### How I found the share of Sn replaced by Si for a chosen density in ZnSnP2 (I-42d)

To find the share of Sn replaced by Si that brings the density of ZnSnP2 (I-42d) to 4.34 g/cm³ (within 0.06 g/cm³), I ran a series of PET-OMAD-S calculations in UPET 0.3.1. I can only run the calculations at 0, 25, 50, 75 and 100 %, so the answer has to come from one of those settings.

My first run was at 75 %, which gives 3.78 g/cm³.

That is too low, and one run doesn't tell me which way to go, so I made a second run at 25 %. It gives 4.34 g/cm³.

25 % meets the target with 4.34 g/cm³, so I stopped there after two runs.